At which biaxial strain in the (001) plane does the density of SnO2 (rutile) reach 6.761 g/cm³, within 0.020 g/cm³? PET-MAD-S 1.6 calculations in UPET answer this. Calculations are available only at the following settings: -1.5, 0, +1.5 and +3 %.

The search begins at 0 %, with a result of 6.904 g/cm³.

The value so far is too high. Since stretching a crystal usually lowers its density, the next run uses +1.5 %, which gives 6.768 g/cm³.

The result meets the target of 6.761 g/cm³ within the tolerance, so no further run is needed. The search took two runs.